**The mean nearest-neighbour distance of ZnSnO3 (R3c) as a function of biaxial strain in the (11-20) plane**

At which biaxial strain in the (11-20) plane does the mean nearest-neighbour distance of ZnSnO3 (R3c) come to 2.005 Å, within 0.001 Å? We answer this with calculations using r2SCAN in the unnamed plane-wave code. Calculations were possible only at 0, +1, +2 and +3 %.

Our first run is at +3 %, and it comes out at 2.011 Å.

The value so far is too high. Since stretching a crystal usually moves its atoms apart, the next setting should lie on the side that corrects this, so we try +1 %, which gives 2.005 Å. Since the result now agrees with the target within the tolerance, no further runs are needed.